We search for the strain along [100] under uniaxial stress that gives HfSnCl8 (P2) a mean nearest-neighbour distance of 2.3848 Å within 0.0006 Å. The mean nearest-neighbour distance is calculated with PBE+D3(BJ) in GPAW 26.7.0. Only the settings -4.5, -3, -1.5 and 0 % are available for calculation.

At 0 %, the first run yields 2.3930 Å. The search has so far given a value that is too high. We used the fact that stretching a crystal usually moves its atoms apart to choose the next setting. That setting is −1.5 %. The result is 2.3889 Å. Drawing a straight line through the last two runs gives about −3.0 %. At −3 %, the nearest available setting, the result is 2.3850 Å. This result matches the target of 2.3848 Å within the tolerance. The search ends here, after three runs.

The table below summarizes the runs described above in their original sequence.

```
strain (%)  mean nearest-neighbour distance (Å)
0                                        2.3930
−1.5                                     2.3889
−3                                       2.3850
```